## Which biaxial strain in the (010) plane gives SiSn (Fmmm) the wanted density

The aim is the biaxial strain in the (010) plane at which the density of SiSn (Fmmm) comes to 4.49 g/cm³, within 0.01 g/cm³. The runs use PBEsol in GPAW. Only the settings -3.6, -2.4, -1.2 and 0 % can be computed.

At 0 %, the first run yields 4.32 g/cm³. The current value is too low, and stretching a crystal usually lowers its density. This points to -1.2 % as the next setting. It gives 4.38 g/cm³.

Drawing a straight line through the last two points puts the target near -3.4 %. At -3.6 %, the nearest available setting, the value is 4.50 g/cm³. This meets the target: at -3.6 %, the value is 4.50 g/cm³, after three runs.